Target: a volume per atom of 8.12 Å³ for AlN (rock salt), to within 0.01 Å³. Variable: strain along [110] under uniaxial stress. Calculations: PET-MAD-S 1.6, UPET 0.3.1. Calculations are available only at -3, -2, -1 and 0 %.

The first run, at 0 %, gives 8.23 Å³.

The result is too high. The next setting, −2 %, was taken on the side indicated by the fact that stretching a crystal usually gives it more volume. It gave 8.12 Å³. This satisfies the tolerance for the target value 8.12 Å³, and the search ends after two runs.